Target: energy above the bulk equal to 0.684 J/m² within 0.007 J/m², among 9 sheets that contain antimony. Method PET-OMAD-S+D3(BJ), code UPET 0.3.1, one candidate per run. Earlier calculations give the following mean nearest-neighbour distances for the candidates:

| candidate | form | mean nearest-neighbour distance (Å) |
|---|---|---|
| Sb2S3 | 3 layers | 2.68 |
| BiSb5Te6Se3 | 2 layers | 2.95 |
| Bi3SbTe6 | 2 layers | 3.03 |
| BiSbS3 | 2 layers | 2.68 |
| BiSbTe3 | single layer | 3.01 |
| Bi2Sb2Te2SeS3 | single layer | 2.76 |
| BiSb3Te2Se4 | 2 layers | 2.83 |
| Sb2Te3 | 3 layers | 3.00 |
| Bi2Sb2Te3S3 | single layer | 2.79 |

The choice is guided by earlier results for sheets that contain antimony, where a larger mean nearest-neighbour distance mostly came with a higher energy above the bulk. The first run, for Sb2S3, gives 0.588 J/m². Since the value is too low, a larger mean nearest-neighbour distance is needed. BiSb3Te2Se4, with 2.83 Å, gives 0.722 J/m². A straight line through the last two results puts the target at a mean nearest-neighbour distance of about 2.79 Å. The closest remaining candidate is Bi2Sb2Te3S3 (2.79 Å), which gives 0.643 J/m². Nothing found. Going by the data collected and the rule the search follows, the window for mean nearest-neighbour distance is 2.79 Å to 2.83 Å, and no remaining candidate sits inside it. The nearest value came from BiSb3Te2Se4: 0.722 J/m².